The question is which of 8 crystals of space group P4/mmm that contain molybdenum reaches a degree of spin polarisation near the Fermi level of 7.7 %, within 1.0 %. Candidates are calculated one after another using PBE in Quantum ESPRESSO.

Known mean atomic mass of each candidate:

```
candidate	mean atomic mass (u)
TaCo6Mo	78.8
CrMoO6	30.5
TiMo	71.9
CrMoC2	43.0
Co2IrMo	101.5
TiFe2Mo	63.9
CoMo3	86.7
Zn2CoMo	71.4
```

Earlier results for crystals of space group P4/mmm that contain molybdenum show that those with a higher mean atomic mass mostly have a lower degree of spin polarisation near the Fermi level. This guides the choice.

1. Starting with CrMoC2: 14.4 %.
2. The value lies above the target. A higher mean atomic mass is called for, and TiFe2Mo, at 63.9 u, gives 43.7 %.
3. Against the rule of thumb, TiFe2Mo moved the result away from the target. So the mean atomic mass is not the only factor. Searching on. Since the value is too high, Co2IrMo is tried next for its higher mean atomic mass of 101.5 u. It gives 7.4 %.

Close enough to 7.7 %, so this crystal is the one looked for.